### Search over strain along [1-100] under uniaxial stress for the target volume per atom of SnS2 (R-3m)

The aim here is to find the strain along [1-100] under uniaxial stress at which SnS2 (R-3m) has a volume per atom of 23.43 Å³, to within 0.03 Å³. The runs were done with r2SCAN+D3(BJ) in the unnamed plane-wave code. Calculations are available only at the following settings: 0, +1.5, +3 and +4.5 %.

At 0 %, the starting point, the result is 23.02 Å³. The value so far is too low. Since stretching a crystal usually gives it more volume, the next setting to try is +1.5 %, which gives 23.18 Å³. A straight line through the last two runs reaches the target at about +3.8 %. The nearest available setting is +4.5 %, which gives 23.50 Å³. With the target bracketed by +1.5 % and +4.5 %, the next setting is +3 %, between them. The result is 23.34 Å³. No setting reaches the target within the tolerance. The target of 23.43 Å³ lies between the results for +3 % and +4.5 %, which are neighbours, but neither is close enough. The nearer one is +4.5 %, with 23.50 Å³. A straight line between the two results would hit the target at about +3.8 %.